Which of the crystals of space group Cmc2_1 has the wanted band gap

We search 13 crystals of space group Cmc2_1 for a band gap of 2.563 eV, within 0.200 eV, calculating one candidate at a time with PBEsol in GPAW. For every candidate, the mean atomic mass is known in advance:

```
candidate    mean atomic mass (u)
ZrSiO4                         31
YAl2N3                         31
Li2FeO3                        20
Mg3Ti2O7                       23
Li2FeSe3                       51
In3SbAs2                      103
B2O3                           14
Mg3TeSe2                       60
Pd3PtSi2Ge2                    89
MnSe                           67
Ba2Nb2O7                       52
Pd3PtGe4                      101
CsLaCdN2                       82
```

Earlier results for crystals of space group Cmc2_1 show that those with a higher mean atomic mass mostly have a smaller band gap. This guides the choice among the candidates.

We begin with Pd3PtSi2Ge2. Its band gap comes out as 0.000 eV. To raise the result, we choose Mg3TeSe2, whose mean atomic mass of 60 u is lower. The calculation gives 2.386 eV. That settles the search: this crystal is the one wanted.